Calculations with LDA in Quantum ESPRESSO determine the electron affinity of 16 single layers, one at a time, until one comes to 2.8 eV, within 0.1 eV. All calculations use crystal structures relaxed previously with PBE.

Below is the band gap of each candidate, taken from earlier calculations.

| candidate | band gap (eV) |
|---|---|
| FeCl3 | 0.3 |
| SnI2 | 1.9 |
| GaSe | 1.6 |
| Ge2TeSe | 0.9 |
| AlSe | 1.9 |
| Cu2ReBr6 | 0.2 |
| ScCl3 | 3.8 |
| WMoS4 | 1.7 |
| GeTe | 0.9 |
| SnPbO2 | 2.4 |
| GeI2 | 2.0 |
| GeSe | 1.1 |
| GeSnO2 | 2.5 |
| InS | 1.5 |
| GeSnSe4 | 0.2 |
| Hf3TeSe5 | 0.4 |

Earlier results for single layers show that those with a larger band gap mostly have a smaller electron affinity. This trend guided the choice of candidates.

For GeSnSe4, the first candidate, the electron affinity comes out as 5.9 eV.

The result exceeds the target. GeSnO2, whose band gap is larger at 2.5 eV, follows and gives 2.8 eV.

This crystal satisfies the target, and no further candidates are needed.